We seek the thickness of a film with (010) faces at which FeCo (Cmmm) has a mean nearest-neighbour distance of 2.394 Å, within 0.002 Å. The calculations use PBEsol in VASP 6.6.1. Only the following settings can be computed: 4, 8, 12 and 16 Å.

The search begins at 4 Å. This gives 2.353 Å. An extreme setting was tried first. The value there is too low. Only one direction is left open. Setting 8 Å is run next. It yields 2.376 Å. The direction was right, the step too short. We go on to 12 Å. The value is 2.390 Å. The step helped, but not enough. We continue to 16 Å. This gives 2.394 Å. The target of 2.394 Å is met within the tolerance. The search stops here.